Looking for the strain along [100] under uniaxial stress that gives La2LuYO6 (Pm) a uniaxial stress of −1.33 GPa (within 0.30 GPa). Using MACE-MPA-0 in MACE. We can compute at -3, -1.5, +1.5 and +3 % and at no other settings.

Started at +1.5 %. Result: 1.48 GPa.

Value too high at this point. More stretching needs more tensile stress, so we try −1.5 % next. The run gives −1.42 GPa. This meets the target of −1.33 GPa. Done after two runs.